We set out to find which of 15 crystals of space group C2 has a formation energy of -0.977 eV/atom, within 0.100 eV/atom, calculating the formation energy with LDA in Quantum ESPRESSO 7.5 for one candidate at a time. The table below gives the mean atomic mass of each candidate, which was known before the search began.

\begin{tabular}{lr}
\hline
candidate & mean atomic mass (u) \\
\hline
ZrHf2Si2SnO12 & 45.3 \\
V2ZnCdO7 & 35.6 \\
V2MnCdO7 & 34.7 \\
Cu2BrN & 55.3 \\
Si3GeO8 & 23.7 \\
Hf3Ge3N8 & 61.8 \\
In3As2P & 87.5 \\
In2Cu2Se3S & 78.2 \\
Cu2NCl & 44.1 \\
HfSi2Ge3N8 & 40.3 \\
TaGaO4 & 52.4 \\
TeSe5 & 87.1 \\
W2MoSi3Ge3 & 85.1 \\
W2MoSiGe5 & 95.0 \\
Mg2Ge2SbAs2P & 62.1 \\
\hline
\end{tabular}

Since earlier work on crystals of space group C2 found that a higher mean atomic mass usually accompanies a higher formation energy, the candidates were chosen with this in mind. We began with In2Cu2Se3S and obtained a formation energy of -0.447 eV/atom. This is too high, so we turned next to a crystal with a lower mean atomic mass, namely Mg2Ge2SbAs2P, whose mean atomic mass is 62.1 u. It gave -0.197 eV/atom. The calculation for Mg2Ge2SbAs2P did not follow the rule of thumb and led away from the target, so the mean atomic mass cannot be the whole story. We pressed on with the remaining candidates. Since the value lay above the target, the next candidate was Cu2NCl, which has a lower mean atomic mass of 44.1 u, and its calculation returned 0.139 eV/atom. Contrary to the trend we had relied on, Cu2NCl moved the result away from the target, which tells us that more than the mean atomic mass is at work. We went on with the search. Since the value lay above the target, the next candidate was V2MnCdO7, which has a lower mean atomic mass of 34.7 u, and its calculation returned -2.231 eV/atom. A linear estimate from the latest two points places the target at a mean atomic mass of about 39.7 u, and HfSi2Ge3N8, whose mean atomic mass of 40.3 u is closest among those left, gave -0.885 eV/atom. The search therefore stopped with this crystal as the one being looked for.